**A crystal of the required mean nearest-neighbour distance among crystals that contain oxygen**

The target was a mean nearest-neighbour distance of 2.087 Å, with a tolerance of 0.010 Å, and the candidates were 11 crystals that contain oxygen. Each run used r2SCAN in VASP 6.6.1 and covered a single candidate. The mean atomic mass of each candidate was already known and was listed in the table below.

| candidate | structure | mean atomic mass (u) |
|---|---|---|
| Sr2CdSi2O7 | P-42_1m | 37.98 |
| SrGeO3 | cubic perovskite | 41.65 |
| SnSe2O6 | Pa-3 | 41.41 |
| SnSiO4 | Cmmm | 35.13 |
| HfGeN2O | I4mm | 59.03 |
| YAsO4 | I4_1/a | 37.97 |
| Ba2HgGeO5 | Pmm2 | 69.76 |
| SnSiO4 | P4_122 | 35.13 |
| Mg4SiSnO8 | P3m1 | 26.57 |
| ZrIn2PbO6 | R32 | 62.41 |
| Zr2HfTiO8 | Cmmm | 44.73 |

Earlier data on crystals that contain oxygen showed a higher mean atomic mass mostly paired with a larger mean nearest-neighbour distance. The next candidate was chosen with this in mind.

1. The first candidate was Mg4SiSnO8, whose mean nearest-neighbour distance came out as 1.857 Å.
2. The last value fell short of the target, so Zr2HfTiO8, with its higher mean atomic mass of 44.73 u, was calculated next, giving 2.022 Å.
3. The value lay below the target, so the search moved to a higher mean atomic mass. For HfGeN2O, with 59.03 u, the calculation gave 1.891 Å.
4. The rule of thumb failed for HfGeN2O, whose result moved away from the target. Since mean atomic mass evidently did not settle the matter alone, we carried on. Since the value was below the target, the search moved to a higher mean atomic mass with Ba2HgGeO5, at 69.76 u, which gave 2.122 Å.
5. Since the last result was too high, a candidate with a lower mean atomic mass was taken. For ZrIn2PbO6 (62.41 u), 2.090 Å was obtained.

The result was within the tolerance of the target, which identified this crystal as the one sought.